The question here is simple: which biaxial strain in the (001) plane gives Pt2NCl (P-4m2) an in-plane stress of -2.4 GPa, to within 0.2 GPa? We answer it step by step with PBE calculations in Quantum ESPRESSO 7.5. You cannot pick any setting you like, though. A run can be carried out at -1.6, -0.8, +0.8 and +1.6 % only.

We begin at +0.8 %, which gives 1.1 GPa. At the moment the value is too high. It helps to recall that more stretching needs more tensile stress. Following this, we choose -0.8 %, and the result is -1.2 GPa. Fitting a straight line to the last two runs puts the target at about -1.63 %. Running at the nearest available setting, -1.6 %, we obtain -2.5 GPa. This is within the tolerance, so the search ends here.